Out of 10 crystals that contain tin, we want the one with a mean nearest-neighbour distance of 2.250 Å, within 0.040 Å. Candidates are calculated in turn with PBEsol, using VASP 6.6.1. For all candidates the mean atomic mass is known in advance:

```
candidate     structure  mean atomic mass (u)
CdCu2SnSe2S2         P1                  72.5
NiAuSn8            C222                 120.5
SnSiO4             P321                  35.1
BaCaZrSnO6        F-43m                  48.3
Sr2Sn              Pnma                  98.0
Cd3SnTe4         P4/mmm                 120.8
Sr3Al2Sn2          Immm                  79.2
InSn          CsCl type                 116.8
Na2CdSnSe4        I-42m                  74.1
SrVSi2Sn2          Amm2                  72.0
```

Earlier results for crystals that contain tin show that those with a higher mean atomic mass mostly have a larger mean nearest-neighbour distance. We use this to choose the next candidate. The first candidate is Cd3SnTe4, and its mean nearest-neighbour distance comes out as 2.991 Å. Too high. We move to a lower mean atomic mass and take Na2CdSnSe4, with 74.1 u, which gives 2.733 Å. Too high, which points to a lower mean atomic mass. BaCaZrSnO6, at 48.3 u, gives 2.223 Å. The search stops with this crystal, since it is the one we were looking for.